## Screening crystals of space group I-42d that contain nitrogen for a given maximum zone-centre phonon frequency without LO shift

This section describes a search among 11 crystals of space group I-42d that contain nitrogen for a maximum zone-centre phonon frequency without LO shift of 838.30 cm⁻¹, within a tolerance of 10.00 cm⁻¹. Each candidate was calculated in turn with PET-MAD-S 1.6 as implemented in UPET. For each candidate, the mean nearest-neighbour distance is already known from earlier calculations, as listed below.

```
candidate  mean nearest-neighbour distance (Å)
CuSbN2                                  2.0375
Hf2GeN4                                 1.9177
GeSn2N4                                 1.9088
TiSn2N4                                 1.9609
GeSnN2                                  2.0395
Hf2SiN4                                 1.8382
ScInN2                                  2.1242
CuAsN2                                  1.8771
Zr2SiN4                                 1.8410
AgPN2                                   1.8341
CuBiN2                                  2.0750
```

The choice is guided by earlier results for crystals of space group I-42d that contain nitrogen: those with a larger mean nearest-neighbour distance mostly have a lower maximum zone-centre phonon frequency without LO shift.

1. The search begins with CuSbN2. Its maximum zone-centre phonon frequency without LO shift is 638.87 cm⁻¹.
2. Since the result is too low, we moved to a smaller mean nearest-neighbour distance and calculated GeSn2N4 (1.9088 Å), obtaining 787.10 cm⁻¹.
3. From the last two results, a straight line suggests a mean nearest-neighbour distance of about 1.8643 Å. The nearest candidate still available is CuAsN2, with 1.8771 Å, and its result is 746.25 cm⁻¹.
4. Here the rule of thumb does not hold: CuAsN2 moves the result away from the target. Other factors besides the mean nearest-neighbour distance evidently matter, and the search continues. Since the result is too low, we moved to a smaller mean nearest-neighbour distance and calculated AgPN2 (1.8341 Å), obtaining 1067.70 cm⁻¹.
5. A linear estimate from the last two results places the target near a mean nearest-neighbour distance of 1.8648 Å. The closest remaining candidate is Zr2SiN4, at 1.8410 Å, which gives 838.60 cm⁻¹.

The value for Zr2SiN4, 838.60 cm⁻¹, lies within the tolerance of the target, so the search stops here after five runs.